For Sb2TeSe2 (R3m), we need the share of Sb replaced by Bi at which its lattice parameter c comes to 10.2043 Å within 0.0060 Å. We find it with rVV10 runs in the unnamed code. Any run has to use one of 0, 25, 50, 75 and 100 %.

Starting at 50 %, the calculation yields 10.1453 Å. The value is below the target. With only one point, the direction is unclear, so we try 75 % and get 10.1818 Å.

Drawing a straight line through the last two points puts the target near 90 %. We run the closest available setting, 100 %, and get 10.2007 Å. The target of 10.2043 Å is thus met within the tolerance after three runs.